The target was a lattice parameter c of 16.091 Å for Ba3B2As4 (P2_12_12_1), within 0.050 Å, reached by varying the pressure. The calculations used PBEsol in the unnamed code. Runs were possible only at 0, 2, 4, 6 and 8 GPa.

A first calculation at 0 GPa returned 16.891 Å. The last value came out too high. As pressure usually shortens the lattice parameters, the appropriate side was clear, and 4 GPa produced 16.333 Å.

The last two results, joined by a straight line, pointed to about 5.7 GPa. The nearest setting was 6 GPa, which gave 16.068 Å. That met the target of 16.091 Å within the tolerance, which closed the search.

Below is the full sequence of runs, given in the order they were performed.

\begin{tabular}{lr}
\hline
pressure (GPa) & c (Å) \\
\hline
0 & 16.891 \\
4 & 16.333 \\
6 & 16.068 \\
\hline
\end{tabular}